It is to be determined at which biaxial strain in the (001) plane the in-plane stress of Pb5Te3Se2 (C2/m) reaches 0.56 GPa, within 0.10 GPa. This is answered by calculations with LDA in CP2K 2026.2. The available settings are limited to -1, -0.5, +0.5 and +1 %, and no runs are possible at other values.

The initial setting is −0.5 %, for which the calculation gives −0.57 GPa. The next setting is +1 %, since the value so far is too low and more stretching needs more tensile stress. The run with +1 % returns 1.06 GPa. The last two runs are joined by a straight line, which meets the target at roughly +0.54 %. A run at +0.5 %, the nearest available setting, yields 0.54 GPa. This result is accepted as within the tolerance, and the search is concluded.